Volume per atom of NaBiS2 (R-3m) as a function of pressure

We determine, with PBEsol in the unnamed code, the pressure at which NaBiS2 (R-3m) attains a volume per atom of 23.402 Å³ to within 0.100 Å³. The accessible settings are restricted to 0, 1.5, 3 and 4.5 GPa.

A first calculation at 3 GPa yields 22.074 Å³.

The current value is too low, and pressure lowers the volume per atom. The search therefore moves to 0 GPa, with 23.454 Å³. After two runs, the result at 0 GPa, 23.454 Å³, matches the target.